To find which of 10 crystals that contain scandium has a Young's modulus of 97.9 GPa within 7.0 GPa, I calculated the candidates one by one using VASP at the PBE level.

Earlier calculations give the volume per atom for every candidate, as shown below.

| candidate | structure | volume per atom (Å³) |
|---|---|---|
| ScRu | CsCl type | 16.59 |
| ScNbSi2O8 | I-4m2 | 10.65 |
| YSc4N5 | C2/m | 12.19 |
| Sc2PN | P4/mmm | 15.33 |
| Sc5AlN6 | P31m | 13.03 |
| Sc2GaN3 | P-3m1 | 10.94 |
| Ca2ScTaO6 | Pmm2 | 13.54 |
| Sc2GaInN4 | I4/mmm | 11.56 |
| Sc3AlSi | Pm-3m | 24.62 |
| Sc3InN | Pm-3m | 17.91 |

Earlier results show a tendency among crystals that contain scandium: a larger volume per atom mostly goes with a lower Young's modulus. This served as a guide for the choice.

1. A first calculation for Sc2GaInN4 gave 294.3 GPa.
2. As the result was above the target, the next candidate needed a larger volume per atom. Sc3AlSi, with 24.62 Å³, gave 99.0 GPa.

Its value matches the target of 97.9 GPa within the tolerance, so this is the crystal I was looking for.